**Finding the strain along [0001] under uniaxial stress that gives GaInN2 (R3m) its target elastic constant C33**

We want the strain along [0001] under uniaxial stress at which the elastic constant C33 of GaInN2 (R3m) comes to 310.9 GPa, give or take 2.0 GPa. Calculations with PBEsol in Quantum ESPRESSO 7.5 should tell us. We can run the calculations at -1.5, 0, +1.5 and +3 % and at no other settings.

The first run, at 0 %, gives 318.3 GPa.
Too high so far. One run is not enough to know which way to go, so a second one at +3 % follows, giving 306.4 GPa.
The straight line through the two most recent runs hits the target around +1.9 %. At +1.5 %, the nearest available setting, we get 315.2 GPa.
Neither +1.5 % nor +3 % gets within the tolerance, although the target of 310.9 GPa lies between their results. The closer of the two is +1.5 % (315.2 GPa). Drawing a straight line between them, the target would be reached at roughly +2.2 %.